# A search among crystals of space group Pmmm for a prescribed electronic permittivity

From a pool of 10 crystals of space group Pmmm, one candidate at a time is calculated with PBEsol in VASP 6.6.1, with the goal of finding an electronic permittivity of 2.070 to within 0.100.

The band gap of each candidate, known from earlier calculations, is listed below.

| candidate | band gap (eV) |
|---|---|
| HfSi2GeO8 | 1.75 |
| Al3InN4 | 2.55 |
| Mg2ZnO3 | 2.33 |
| Mg3ZnF8 | 5.30 |
| Si3SnO8 | 3.04 |
| CsCaI2Br | 3.55 |
| ZrHfO4 | 3.53 |
| SnSiO4 | 1.71 |
| HfSnO4 | 1.97 |
| KAlAgF5 | 3.07 |

The choice of candidates is guided by the observation, from earlier results for crystals of space group Pmmm, that a larger band gap tends to coincide with a lower electronic permittivity.

1. The initial calculation, for HfSi2GeO8, returns an electronic permittivity of 4.217.
2. The result is above the target, so CsCaI2Br, with a larger band gap of 3.55 eV, is calculated next and gives 3.533.
3. With the value too high, a larger band gap is sought, and Mg3ZnF8 (5.30 eV) is selected. It returns 2.123.

The target is met by Mg3ZnF8, at 2.123, after three runs.